There are 12 crystals that contain aluminium to choose from. We want one with a formation energy of -0.4778 eV/atom, give or take 0.0300 eV/atom. Each candidate is calculated in turn with PET-MAD-S 1.6 in UPET. The mean nearest-neighbour distance of every candidate is already known from earlier calculations. Here they are.

| candidate | structure | mean nearest-neighbour distance (Å) |
|---|---|---|
| Al5Ga2InN8 | P-42m | 1.9198 |
| AlMo3 | Pm-3n | 2.5520 |
| Al4InBN6 | P3m1 | 1.8280 |
| AlAgS2 | I-42d | 2.3380 |
| AlInSe3 | R32 | 2.5989 |
| Sc2AlIn3N6 | Amm2 | 2.1695 |
| Al4Ga2In2As5N3 | Pm | 2.1350 |
| AlGa3SbP3 | Pmm2 | 2.4132 |
| Al2GaSb2As | Imm2 | 2.5389 |
| AlGa3P2N2 | Cmm2 | 2.0745 |
| AlIn3P2N2 | Ima2 | 2.1557 |
| MgAl7 | R-3m | 2.8201 |

Earlier results for crystals that contain aluminium show a pattern. Those with a larger mean nearest-neighbour distance mostly have a higher formation energy. This guides the choice of the next candidate. Al4Ga2In2As5N3 comes first. It gives -0.4108 eV/atom. That is too high. So the next crystal should have a smaller mean nearest-neighbour distance. We pick AlGa3P2N2, with 2.0745 Å. It gives -0.4829 eV/atom. That matches the target of -0.4778 eV/atom. The search ends here, after two runs.